### Which strain along [0001] under uniaxial stress gives the target band gap for GaN (wurtzite)

To find out which strain along [0001] under uniaxial stress brought the band gap of GaN (wurtzite) to 1.561 eV (within 0.010 eV), I did a series of calculations in Quantum ESPRESSO with LDA. The structures were not relaxed in these runs, as that had already been done with PBE. The set of settings open to calculation was -2, -1, 0, +1 and +2 %, and nothing else.

Starting at 0 %, I got 1.745 eV. The value was above the target, but a single run gave no direction, so I tried -2 % as well. That gave 1.807 eV. Wrong direction. The next run, at +1 % on the other side, gave 1.659 eV. From a linear estimate based on the last two runs, the target lay at about +3.0 %. I used +2 %, the nearest setting available, and got 1.568 eV. Since that was close enough to 1.561 eV, no further runs were needed.

Here are all the runs described above, in the order I ran them:

<table>
<tr><th>strain (%)</th><th>band gap (eV)</th></tr>
<tr><td>0</td><td>1.745</td></tr>
<tr><td>-2</td><td>1.807</td></tr>
<tr><td>1</td><td>1.659</td></tr>
<tr><td>2</td><td>1.568</td></tr>
</table>